Thickness of a film with (11-20) faces as a control parameter for the band gap of MgCd3Te2S2 (R3m)

At which thickness of a film with (11-20) faces does the band gap of MgCd3Te2S2 (R3m) come to 1.48 eV, within 0.05 eV? This is determined from PBE calculations carried out in SIESTA. All values refer to crystal structures that had been relaxed with PBEsol in an earlier step. Only the settings 4.3, 6.5, 8.7 and 10.8 Å are accessible to the calculations.

At 6.5 Å, the first calculation yields 1.91 eV. As the result is too high and its dependence on the setting is not yet known, a second run follows at 4.3 Å, which yields 2.53 eV. The change moved the value away from the target. The next run is therefore made on the other side, at 10.8 Å, and yields 1.51 eV. The target is reached at 10.8 Å, where the value is 1.51 eV. In total, three runs were required.